At what pressure does ZrH2 (I4/mmm) reach an elastic constant C13 of 148 GPa, within 3 GPa? I addressed this with a series of PET-OMAD-S calculations in UPET. Calculations can be carried out only at the following settings: 0, 5, 10 and 15 GPa.

My first run used 0 GPa and gave a value of 112 GPa.

My first run, at an end of the range of settings, fell short of the target. With every remaining setting on one side of it, I continued with 10 GPa and obtained 143 GPa.

The value moved toward the target without reaching it. I therefore continued to 15 GPa and obtained 157 GPa.

Neither 10 GPa nor 15 GPa brought the result within the tolerance, although these adjacent settings bracket the target of 148 GPa. The best of the two is 10 GPa, at 143 GPa. By linear interpolation, the target would be met at approximately 11.8 GPa.

Below, each of the runs described above appears in the order in which I performed it.

```
pressure (GPa)  C13 (GPa)
0                     112
10                    143
15                    157
```